We ask which of 10 point defects in crystals that contain magnesium has a change in volume per atom of 1.523 %, within 0.200 %, and calculate the change in volume per atom one candidate at a time with CHGNet 0.3.0+D3(BJ) in the chgnet package. The following table collects the distance to the site's neighbours of the candidates, taken from earlier calculations.

| candidate | crystal structure | defect | mean distance to neighbours (Å) |
|---|---|---|---|
| Mg2H2O3 | P-3m1 | N-doped, cell of 28 atoms | 2.1540 |
| MgTiO3 | R-3 | Al-doped, cell of 40 atoms | 1.9484 |
| BaSrMgTeO6 | F-43m | 16.7% N | 2.0830 |
| MgZnW2O8 | P2 | Cl-doped, cell of 24 atoms | 2.2884 |
| MgSiN2 | R3m | C-doped, cell of 28 atoms | 1.8880 |
| MgZn2O3 | R3 | Ga-doped, cell of 24 atoms | 1.8933 |
| MgGeN2 | R-3m | In-doped, cell of 28 atoms | 2.2565 |
| MgVO3 | Cmcm | Fe-doped, cell of 40 atoms | 1.7460 |
| MgZn3O4 | P3m1 | 5.56% Ag | 2.2544 |
| CaMgCl4 | C2/m | O-doped, cell of 36 atoms | 2.0021 |

Earlier work on point defects in crystals that contain magnesium shows the change in volume per atom mostly rising together with the distance to the site's neighbours, so candidates with a larger distance to the site's neighbours are expected to have a larger change in volume per atom.

We begin with N-doped Mg2H2O3, which gives 0.963 %. The result falls short of the target. We therefore pick MgZn3O4 with 5.56% Ag, whose distance to the site's neighbours is larger at 2.2544 Å, and obtain 1.412 %. That matches the target of 1.523 %, and the search stops after two runs.